**Screening crystals of space group P3m1 for a specified minimum direct gap**

The question is which of 11 crystals of space group P3m1 reaches a minimum direct gap of 1.389 eV to within 0.100 eV. Candidates are calculated one after another with HSE06 in PySCF. The structures used here come from an earlier relaxation carried out with PBE.

The mean atomic mass of each candidate is already known and is listed below.

| candidate | mean atomic mass (u) |
|---|---|
| GaAlN2 | 31.18 |
| Al2InAs3 | 65.59 |
| SiSn | 73.40 |
| Ga2BAs3 | 62.50 |
| In3AsP2 | 80.22 |
| Ga3AsP2 | 57.67 |
| Ga3As2P | 65.00 |
| Pb2SbCl | 142.90 |
| Al3AsP2 | 36.30 |
| B2PN | 16.65 |
| Pb2SbBr | 154.02 |

Within crystals of space group P3m1, the mean atomic mass and the minimum direct gap have so far tended to move in opposite directions, those with a higher mean atomic mass mostly having a smaller minimum direct gap. This informs the selection.

Candidate 1: Ga3AsP2. Result: 1.677 eV. This is too high, so a crystal with a higher mean atomic mass is taken next: Al2InAs3, with 65.59 u. It gives 1.344 eV. The result matches the target of 1.389 eV, so this crystal is the one looked for, found after two runs.